**A search over the biaxial strain in the (001) plane for a target volume per atom of CuO (P4_2/mmc)**

Calculations with PBE in Quantum ESPRESSO are used to find a biaxial strain in the (001) plane for CuO (P4_2/mmc). At that setting, the volume per atom should equal 11.19 Å³ within 0.03 Å³. Calculations are available only at the following settings: -1.5, 0, +1.5 and +3 %.

The first setting is +3 %. It gives 11.63 Å³.
So far the result is too high. It is known that stretching a crystal usually gives it more volume. The search therefore moves to +1.5 %. The value there is 11.41 Å³.
Drawing a straight line through the last two points, we expect the target near 0.0 %. The run at 0 %, the nearest setting, gives 11.18 Å³.
This is within the tolerance. No further run is needed.